## Control of the density of states near the Fermi level of WMoAs2P2 (Cm) by the share of As replaced by Te

The task is to find the share of As replaced by Te at which WMoAs2P2 (Cm) has a density of states near the Fermi level of 0.216 states/eV per atom, within 0.004 states/eV per atom, using r2SCAN in VASP 6.6.1. Calculations are available only at the following settings: 0, 8.33, 12.5 and 25 %.

At 12.5 %, the first run yields 0.240 states/eV per atom. This is too high, and one run does not show which way to go. A second run at 8.33 % gives 0.218 states/eV per atom. The result meets the target of 0.216 states/eV per atom within the tolerance, so no further run is needed. The search took two runs.